The question is which of 11 crystals that contain indium has a Young's modulus of 243 GPa, within 7 GPa. We calculate the Young's modulus one candidate at a time, with SevenNet-l3i5 in SevenNet.

From earlier calculations we already know the mean nearest-neighbour distance of every candidate. They are collected here.

\begin{tabular}{lr}
\hline
candidate & mean nearest-neighbour distance (Å) \\
\hline
Nb6InPt (P-4m2) & 2.675 \\
Ga4InAs5 (I-4m2) & 2.517 \\
Al2In2Sb3As (Pmm2) & 2.667 \\
AlGa4InN6 (P3m1) & 1.965 \\
InTlSeS (R3m) & 2.866 \\
In5Ni6Pd (Imm2) & 2.573 \\
InC (rock salt) & 2.421 \\
InAg3Au (R3m) & 2.928 \\
Ga3In2Sb5 (C2) & 2.725 \\
Al4GaInN6 (Cm) & 1.925 \\
InP (WC type) & 2.815 \\
\hline
\end{tabular}

Among crystals that contain indium, a larger mean nearest-neighbour distance has mostly gone with a lower Young's modulus in earlier results. We use this to decide which candidate to try.

Our first choice is Al2In2Sb3As. The result is 46 GPa.

The value falls short, so we go to Al4GaInN6, whose mean nearest-neighbour distance of 1.925 Å is smaller. We obtain 240 GPa.

With this crystal the target of 243 GPa is met, and the search ends after two runs.